Matching a target bulk modulus within crystals of three elements

Among 12 crystals of three elements, we searched for one with a bulk modulus of 83.1 GPa, within 8.0 GPa, calculating the bulk modulus with PET-OMAD-S in UPET 0.3.1 for one candidate at a time.

The following table lists the candidates together with their volume per atom, taken from earlier calculations.

| candidate | structure | volume per atom (Å³) |
|---|---|---|
| LiLaAg2 | P4/mmm | 22.9 |
| RuAsS | P2_1/c | 15.9 |
| RuWSi2 | Heusler | 13.2 |
| Ti3Nb2N5 | I4/mmm | 9.8 |
| Zn2SeS | P4/mmm | 17.1 |
| ScVO4 | Cmcm | 12.9 |
| K4I3Cl | Pm-3m | 40.3 |
| ScAl2Sb3 | P-6m2 | 23.5 |
| TaWGe2 | R-3m | 17.0 |
| Ta3Al3N8 | R-3m | 10.8 |
| Ta2NbRu3 | P4/mmm | 15.6 |
| Ca2BrN | R-3m | 19.8 |

Earlier results for crystals of three elements showed that those with a larger volume per atom mostly had a lower bulk modulus. This trend guided the choice of candidates. The first candidate was Ta2NbRu3, with a calculated bulk modulus of 225.3 GPa. To lower the result, we selected LiLaAg2, whose volume per atom of 22.9 Å³ was larger, and obtained 43.0 GPa. A linear estimate from the last two results indicated a volume per atom of about 21.3 Å³. The nearest remaining candidate, Ca2BrN (19.8 Å³), yielded 57.6 GPa. As the result was too low, Zn2SeS followed, with a smaller volume per atom of 17.1 Å³. It gave 85.8 GPa. This crystal was accordingly the one sought, and no further candidates were examined after four runs.